### Selecting a crystal by formation energy from crystals of space group I4mm

To find which of 15 crystals of space group I4mm has a formation energy of -1.99 eV/atom within 0.08 eV/atom, I calculated the candidates one by one using VASP 6.6.1 at the PBEsol level.

Earlier calculations give the mean nearest-neighbour distance for every candidate, as shown below.

| candidate | mean nearest-neighbour distance (Å) |
|---|---|
| Rb2SnI5Cl | 3.02 |
| TaNb3Ge4Sn2Sb2 | 2.73 |
| ZrTiPb2O6 | 2.05 |
| Ti2TaC2N | 2.12 |
| Ti2NbC2N | 2.12 |
| LaInRh2Sb | 2.74 |
| RbTlNiF4 | 2.23 |
| ZrAlMoN3 | 2.06 |
| HfTiAg | 2.85 |
| BaCaRuO4 | 2.12 |
| Ti2Ta2VN5 | 2.08 |
| Ce2GaSb4As | 3.11 |
| TiCu2AgW | 2.67 |
| Pb5Te2SeS2 | 2.93 |
| Ti2NbCN2 | 2.10 |

Earlier results for crystals of space group I4mm show that those with a larger mean nearest-neighbour distance mostly have a higher formation energy, and I used this to guide the choice.

1. I began with TiCu2AgW, which gave 0.21 eV/atom.
2. With the result too high, a smaller mean nearest-neighbour distance was called for, and ZrTiPb2O6 (2.05 Å) came next, giving -2.49 eV/atom.
3. With the result too low, a larger mean nearest-neighbour distance was called for, and RbTlNiF4 (2.23 Å) came next, giving -2.00 eV/atom.

That places the crystal within the tolerance, and the search among the candidates ended there.